**Step by step: matching a target minimum direct gap among crystals that contain gallium**

Among 11 crystals that contain gallium, we look for one whose minimum direct gap comes to 1.361 eV, allowing 0.080 eV either way. We calculate the minimum direct gap with PBEsol in Quantum ESPRESSO, one crystal at a time. The atomic positions and cell shapes come from an earlier relaxation with PBE. The following table gives the mean atomic mass of each candidate. These values are known before the search begins.

| candidate | structure | mean atomic mass (u) |
|---|---|---|
| AlGa5P6 | P3m1 | 47 |
| YScGaN3 | P3m1 | 41 |
| AlGa5As6 | P3m1 | 69 |
| ScGaN2 | P-4m2 | 36 |
| GaInAg2S4 | I-4 | 66 |
| ScGa2InO6 | Cm | 40 |
| Ba2TaGaO6 | P4/mmm | 62 |
| Sc2GaBN4 | Pm | 28 |
| Al3Ga2As5 | I-4m2 | 60 |
| BaLaGaO4 | I4mm | 59 |
| Y3AlGa3InN8 | Pm | 46 |

Earlier results for crystals that contain gallium show that those with a higher mean atomic mass mostly have a smaller minimum direct gap. We can use this to guide our choice among the candidates.

First we take Ba2TaGaO6, for which the minimum direct gap is 1.768 eV.

Since the value exceeds the target, the next candidate should have a higher mean atomic mass. The calculation for AlGa5As6, whose mean atomic mass is 69 u, gives 0.256 eV.

A straight line through the last two results puts the target at a mean atomic mass of about 64 u. Of the candidates left, GaInAg2S4 comes nearest, with 66 u, and it gives 0.499 eV.

Here the search stops without a result. If we follow the rule that guided it and look at the values gathered so far, the mean atomic mass we are after should be between 62 u and 66 u. No untried candidate sits inside those bounds. Of all the crystals we computed in three runs, Ba2TaGaO6 came closest, with a value of 1.768 eV.